Which of 13 crystals that contain scandium has a minimum direct gap of 5.2 eV, within 0.2 eV? We calculate the minimum direct gap for one candidate at a time, using HSE06 in VASP. For each candidate, the formation energy is already known from earlier calculations. The table shows these values.

| candidate | formation energy (eV/atom) |
|---|---|
| ScGaN2 (P4/nmm) | -1.0941 |
| ScAgO2 (R-3m) | -2.4329 |
| ScAlO3 (R3c) | -3.4353 |
| Sc2GaInN4 (P2/m) | -0.9702 |
| ScAg2SbS4 (P2/m) | -0.7595 |
| Sc6TeO12 (R-3) | -3.2590 |
| Y2ScAlO6 (C2/m) | -3.5832 |
| LiScRhSb (F-43m) | -1.0700 |
| La2ScAlO6 (R-3) | -3.5950 |
| ScInS2 (R3m) | -1.4351 |
| SrSc2ZrO6 (P4/mmm) | -3.0127 |
| ScAlO3 (R-3c) | -3.3715 |
| BaSrScNbO6 (R3) | -3.2893 |

The choice was guided by earlier results for crystals that contain scandium. In that group, those with a higher formation energy mostly have a smaller minimum direct gap.

Our first candidate is ScGaN2, with a calculated minimum direct gap of 1.5 eV. This is too low. So we pick a crystal with a lower formation energy: ScAlO3 (R-3c), with -3.3715 eV/atom. It gives 5.8 eV. A linear estimate from the last two results gives a formation energy of about -3.0537 eV/atom. SrSc2ZrO6 is the closest of the remaining candidates, with -3.0127 eV/atom. It gives 2.7 eV. From the last two results, a straight line suggests a formation energy near -3.3021 eV/atom. We take BaSrScNbO6, whose formation energy is -3.2893 eV/atom. The result is 4.5 eV. The search ends here without a match. From the results so far and the search rule, the wanted crystal should have a formation energy between -3.3715 eV/atom and -3.2893 eV/atom. None of the untried candidates has a formation energy in this range. The closest result was that of ScAlO3 (R-3c), with 5.8 eV.